This exercise finds the strain along [0001] under uniaxial stress giving ZnNi4 (R-3m) a density of 8.851 g/cm³, within 0.006 g/cm³. All runs are PBE calculations in the unnamed plane-wave code. The calculations can be set up for the following settings and no others: -2.4, -1.6, -0.8 and 0 %.

At 0 %, the first calculation yields 8.774 g/cm³. It is known that stretching a crystal usually lowers its density. The value so far is too low, so the next run uses −1.6 %, with a result of 8.838 g/cm³. The step helped but was too small. At −2.4 % the result is 8.867 g/cm³. Both neighbouring settings, −2.4 % and −1.6 %, miss the tolerance, although the target of 8.851 g/cm³ lies between their results. The search therefore reports −1.6 % as the closest, with 8.838 g/cm³. Interpolating linearly between the two results gives an estimate of about −1.96 %.